Biaxial strain in the (110) plane needed for the target in-plane stress of RuSn2 (I4/mcm)

This report tracks a search for the biaxial strain in the (110) plane that brings the in-plane stress of RuSn2 (I4/mcm) to 2.3 GPa within 0.5 GPa, using PBEsol in VASP 6.6.1. At present, runs can be done only at -2, -1, +1 and +2 %.

Run 1 at -1 % gives -2.7 GPa.

It is known that more stretching needs more tensile stress. With the value too low, the next setting is +1 %, and it gives 2.4 GPa. The target, 2.3 GPa, is met within tolerance. Search complete.